This search looks for the biaxial strain in the (010) plane that brings the mean nearest-neighbour distance of TiTa2C3 (Immm) to 2.187 Å, within 0.002 Å, using SevenNet-0 in SevenNet 0.13.0. The settings open to us are limited to -1.5, -1, -0.5 and 0 %.

Starting at 0 %: 2.211 Å.

Current result too high, and stretching a crystal usually moves its atoms apart, so the search moves to -1 %. Result: 2.187 Å.

The search ends with this run, as the result lies within the tolerance.